### In search of the right biaxial strain in the (0001) plane: the volume per atom of GaInS3 (R3c)

The aim here is to find the biaxial strain in the (0001) plane at which GaInS3 (R3c) attains a volume per atom of 20.32 Å³, to within 0.03 Å³. The answer comes from calculations with PET-OMAD-S, run in UPET 0.3.1. Within this study, a crystal can be computed at -0.8, 0, +0.8 and +1.6 % only.

The first run, at 0 %, gives 19.91 Å³.

It is well established that stretching a crystal usually gives it more volume. As the current result was too low, the setting +1.6 % was the sensible next choice, and it returned 20.30 Å³.

This meets the target within the tolerance, and two runs were needed in all.